Problem: for CdS (rock salt), which share of Cd replaced by Sb brings the distance to the site's neighbours to 2.7834 Å within 0.0020 Å? Each trial is a MACE-MPA-0 calculation in MACE 0.3.16. Only the settings 0, 6.25, 12.5 and 25 % can be used for runs.

We begin at 6.25 % and obtain 2.7597 Å. The value is below the target, but one point gives no direction. A second run at 25 % gives 2.7881 Å. The results at 6.25 % and 25 % bracket the target. The next run is at 12.5 %, in between, and gives 2.7836 Å. Close enough to 2.7834 Å, within the tolerance. Done. By interpolating between runs, the value 2.7834 Å itself falls at about 12.45 %.